Adjustment of the thickness of a film with (11-20) faces for a chosen mean nearest-neighbour distance of NbP (WC type)

I searched for the thickness of a film with (11-20) faces at which the calculated mean nearest-neighbour distance of NbP (WC type) equals 2.489 Å within 0.001 Å. All runs used PBEsol in SIESTA 5.4.2. I could run the calculations only at the following settings: 6.6, 8.2, 9.9 and 11.5 Å.

At 8.2 Å, the first calculation yielded 2.479 Å.
Too low a value and no indication of direction led to a second run, at 11.5 Å, which yielded 2.495 Å.
Because the target lies between the results for 8.2 Å and 11.5 Å, the next setting was 9.9 Å, giving 2.489 Å.
This is within the tolerance, so the search ended there after three runs.